Here the question was which of 11 crystals of space group P3m1 reaches a Debye temperature of 483.21 K, to within 10.00 K. The candidates were done one after another with PET-OMat-S in UPET 0.3.1.

Previous calculations provide the mean nearest-neighbour distance of all candidates, as follows:

```
candidate   mean nearest-neighbour distance (Å)
MnCrGeP                                  2.3372
CoNiPt2                                  2.5383
V2CoNi2Si4                               2.3471
NiCu3Pt                                  2.4299
Co2Ni3Pd                                 2.4758
TiTaCrN3                                 2.1122
AlIn2P2N                                 2.3009
Hg6Te3Se2S                               2.7403
Cd6TeSe4S                                2.6729
SiGe4Sn                                  2.4926
Fe3CoNi2                                 2.4259
```

Earlier results for crystals of space group P3m1 show that those with a larger mean nearest-neighbour distance mostly have a lower Debye temperature. That gives a sensible way to choose which candidate to try.

1. The first candidate is Co2Ni3Pd, and its Debye temperature comes out at 449.56 K.
2. This is less than the target, which points toward a smaller mean nearest-neighbour distance. NiCu3Pt, with 2.4299 Å, gives 219.63 K.
3. Against expectation, the result for NiCu3Pt is further from the target. The mean nearest-neighbour distance is evidently not the whole story, so the search continues. Since the value falls short, the next candidate is TiTaCrN3, whose mean nearest-neighbour distance of 2.1122 Å is smaller. The result is 547.58 K.
4. The value is too high. Going to a larger mean nearest-neighbour distance leads to MnCrGeP at 2.3372 Å, which gives 485.91 K.

That is close enough to 483.21 K, so the search stops with this crystal.